The task is to find the biaxial strain in the (110) plane at which the density of HfPtGe (half-Heusler) reaches 12.833 g/cm³, within 0.030 g/cm³. This is determined by calculations with PBEsol in VASP 6.6.1. Permitted settings for the runs: -1, 0, +1 and +2 %.

The search starts at +2 %, with a result of 12.775 g/cm³. Given that the present value is too low and that stretching a crystal usually lowers its density, the appropriate next setting is 0 %. It gives 13.057 g/cm³. The target is bracketed by 0 % and +2 %. A run at +1 %, which lies between the two, gives 12.913 g/cm³. Of the available settings, +1 % and +2 % are neighbours whose results lie on either side of the target of 12.833 g/cm³, both outside the tolerance. +2 % gives the closest value, 12.775 g/cm³. The target would be reached at about +1.6 % on a straight line between the two results.

All runs are summarised below in the order of execution.

| strain (%) | density (g/cm³) |
|---|---|
| 2 | 12.775 |
| 0 | 13.057 |
| 1 | 12.913 |